Our candidates are 11 crystals that contain iron. The goal is a net spin moment per atom of 1.548 μB, within 0.040 μB. Each calculation uses LDA in the unnamed code and covers one crystal.

The table below lists the density of states near the Fermi level for every candidate, taken from earlier calculations.

```
candidate,structure,DOS within 0.2 eV of the Fermi level (states/eV per atom)
MnFe3NiPt,P3m1,1.210
FePd,CsCl type,1.508
La2MnFeO6,Fm-3m,0.418
BaLaFe2O6,Fm-3m,0.339
AlFe7,I4/mmm,1.016
FeNi,CsCl type,1.585
Li2FeNiO4,I-4m2,0.691
VFe3N,P4/mmm,1.006
Mn2FeCoB4,Pm,0.602
Fe5Co4Pt,P4/mmm,0.865
V3Fe3Co2,P-4m2,1.126
```

We can lean on earlier results for crystals that contain iron. In those, crystals with a higher density of states near the Fermi level mostly had a larger net spin moment per atom. The choice follows this trend.

We begin with Mn2FeCoB4 and get 0.565 μB.

Too low. The next candidate should have a higher density of states near the Fermi level. We choose MnFe3NiPt, whose density of states near the Fermi level is 1.210 states/eV per atom, and get 1.561 μB.

MnFe3NiPt gives 1.561 μB. That meets the target of 1.548 μB. It took two runs.